Among 10 crystals that contain arsenic, we look for a longitudinal speed of sound of 6.0 km/s, allowing a tolerance of 0.1 km/s. The longitudinal speed of sound is computed with PET-OMAD-S in UPET, one candidate at a time.

Values of the volume per atom are already available for all candidates from earlier calculations and are summarized in the following table.

```
candidate     structure  volume per atom (Å³)
In2AsP              R3m                 26.78
RuAs2              Pnnm                 16.61
V4AsPC2           P-3m1                 11.15
BSi2As            I-42d                 16.08
Zn4SiPb3As8          C2                 24.98
Zr4AsN3           Pm-3m                 14.04
In4Cu2AsPSe4       C222                 24.97
In7BAs8            Pmm2                 26.13
AlGaIn8As4P6         P1                 25.35
In3BSb2As2         Amm2                 26.81
```

Among crystals that contain arsenic, a larger volume per atom has mostly gone together with a lower longitudinal speed of sound in earlier results, and the choice of candidates is guided by this.

Starting with Zn4SiPb3As8, we obtain a longitudinal speed of sound of 3.7 km/s. This is too low, so a crystal with a smaller volume per atom comes next: RuAs2, whose volume per atom is 16.61 Å³. It gives 5.8 km/s. A linear estimate from the last two results places the target near a volume per atom of 15.81 Å³. The closest remaining candidate is BSi2As (16.08 Å³), which yields 7.5 km/s. For the wanted crystal, the guiding rule and the computed results point to a volume per atom in the range from 16.08 Å³ to 16.61 Å³. None of the candidates not yet tried lies within that range, and so the search stops after the three runs. The nearest value we obtained was 5.8 km/s, for RuAs2.